The task: find the biaxial strain in the (111) plane at which the minimum direct gap of BaSnO3 (cubic perovskite) comes to 2.39 eV, within 0.02 eV. The runs use r2SCAN in the unnamed code. Only a limited set of settings is available. It consists of -3, -2, -1 and 0 %.

At 0 %, the first run gives 2.04 eV. The first run used the setting at one end of the range. Its result was too low. Only settings on one side remain, so -2 % comes next. It gives 2.29 eV. Draw a straight line through the last two results. It hits the target at about -2.8 %. We run the nearest setting, -3 %, and get 2.39 eV. Close enough. The target of 2.39 eV is reached, and the search ends after three runs.